# Which biaxial strain in the (001) plane gives Ba2HfTiO6 (Pmm2) the band gap we want?

For Ba2HfTiO6 (Pmm2), the aim is a band gap of 2.748 eV, within 0.007 eV. The question is what biaxial strain in the (001) plane gets there, and r2SCAN calculations in the unnamed code answer it. Here the choice is restricted: a run can be set up at 0, +0.8, +1.6 and +2.4 %, but nowhere else.

A first calculation is made at 0 %. It returns 2.839 eV. With the first run at a limit of the range and its value too high, the remaining candidates all lie on one side. Trying +1.6 % next gives 2.747 eV. This lands close enough to the target of 2.748 eV, and the search stops there. Interpolated between the calculated points, the setting for exactly 2.748 eV comes to about +1.583 %.